Which of 13 crystals of space group C222 has a minimum direct gap of 6.02 eV, within 0.20 eV? The minimum direct gap is calculated with HSE06@PBE in GPAW, one candidate at a time. The structures were not relaxed with the same method: that step was done earlier with PBE.

The mean atomic mass is already known for every candidate, as listed below.

| candidate | mean atomic mass (u) |
|---|---|
| Ga6P5N | 48.93 |
| ZrGe3O8 | 36.43 |
| MgZn3Cd2O6 | 45.10 |
| ZrSi2O6 | 27.04 |
| Zn3SeS2 | 56.54 |
| Sn2CO6 | 38.38 |
| AlGa5As6 | 68.76 |
| Zr2GeO6 | 39.01 |
| HfSi2O6 | 36.74 |
| ZrPb2O6 | 66.85 |
| SnC2O6 | 26.53 |
| Si2SnO6 | 30.10 |
| Si2CO6 | 18.24 |

Among crystals of space group C222, a higher mean atomic mass mostly goes with a smaller minimum direct gap, according to earlier results. This helps us choose the next candidate.

For the first candidate, MgZn3Cd2O6, we obtain a minimum direct gap of 2.02 eV. We are below the target, so we move to Si2CO6, with a lower mean atomic mass of 18.24 u. Its result is 7.96 eV. A straight line through the last two results puts the target at a mean atomic mass of about 27.01 u. Of the remaining crystals, ZrSi2O6 comes nearest (27.04 u), and it gives 6.96 eV. The linear estimate from the last two results is a mean atomic mass of about 35.31 u. We take ZrGe3O8, whose mean atomic mass of 36.43 u is nearest, and obtain 3.94 eV. From a straight line through the last two results we estimate a mean atomic mass of 29.96 u. The nearest candidate left is Si2SnO6, with 30.10 u, giving 5.00 eV. The last step is to compare the remaining candidates with the range the search now calls for. By the search rule and the results so far, a mean atomic mass between 27.04 u and 30.10 u is needed to reach 6.02 eV. None of the untried candidates has one. With five runs made in total, the search ends, and the closest result belongs to ZrSi2O6, with 6.96 eV.